Which of 12 crystals of space group Pm has an effective hole mass of 0.205 mₑ, within 0.050 mₑ? We calculate the effective hole mass with PBEsol in VASP, one candidate at a time.

Earlier calculations provide the following values of the band gap for the candidates.

```
candidate      band gap (eV)
Cs3RbBa4I12            3.600
Al6Sb5As               0.670
HfSi2SnO8              2.301
ZrGe2SnO6              2.260
BiSbP2O8               3.620
Zn5HgTe6               0.719
Al5Ga2InAs6P2          1.186
ZnAl6SiN8              2.750
Al7GaP8                1.646
Zn3CdSn2O8             0.678
AlGa2As3               0.811
Al2GaIn2As5            0.377
```

Earlier results for crystals of space group Pm guide the search. In these crystals, the effective hole mass is mostly larger when the band gap is larger. For BiSbP2O8, the first candidate, the calculated effective hole mass is 0.821 mₑ. The result lies above the target. We therefore turn to HfSi2SnO8, whose band gap of 2.301 eV is smaller, and obtain 1.675 mₑ. HfSi2SnO8 does not follow the rule of thumb: its result lies further from the target, so more than the band gap matters. Since the value is too high, we choose Al2GaIn2As5, with a smaller band gap of 0.377 eV. The calculation gives 0.089 mₑ. The last two points, on a straight line, place the target near a band gap of 0.518 eV. We choose Al6Sb5As, whose band gap of 0.670 eV comes closest, and obtain 0.174 mₑ. With this result, the search has found the crystal it needs.